For ZrTi9Ge6 (Amm2), I searched for the pressure that sets its density to 6.12 g/cm³, within 0.02 g/cm³, using MACE-MPA-0 in MACE. The settings available to me were limited to 0, 3, 6 and 9 GPa.

I started at 9 GPa and got 6.36 g/cm³.

So far the value was too high. It is well established that pressure raises the density, so the next setting to try was 6 GPa, and it gave 6.25 g/cm³.

Fitting a straight line to the last two runs points to about 2.5 GPa. The nearest setting, 3 GPa, gives 6.12 g/cm³.

This falls within the tolerance, and I stopped there.